**Density of Cd3HgPd3Sn (Pm) as a function of biaxial strain in the (100) plane**

Calculations with PBE in VASP determine the biaxial strain in the (100) plane at which the density of Cd3HgPd3Sn (Pm) comes to 10.73 g/cm³, within 0.02 g/cm³. Runs are available only at -2, -1, 0, +1 and +2 %.

A first calculation at +2 % yields 10.33 g/cm³. So far the value was too low. The next setting, 0 %, lies on the side indicated by the fact that stretching a crystal usually lowers its density. Its result was 10.58 g/cm³. A linear estimate from the last two results puts the target near −1.2 %. The closest setting is −1 %, which gives 10.69 g/cm³. The last step went the right way but not far enough, so the next run is at −2 %. It gives 10.74 g/cm³. This is within the tolerance. The search ends after four runs.